To answer at which uniaxial strain along z the pressure of TiO2 (anatase) reaches -3.6 GPa within 0.2 GPa, runs with PBE in the unnamed plane-wave code are carried out. Within this work, runs are possible at +0.6, +1.2, +1.8, +2.4 and +3 % and at no other settings.

Starting at +3 %, the calculation gives -4.5 GPa.

It is known that stretching a crystal lowers the pressure in it. With the present value too low, the next run therefore uses +2.4 %, which yields -3.7 GPa.

Here the tolerance is met, and the search stops after two runs in total.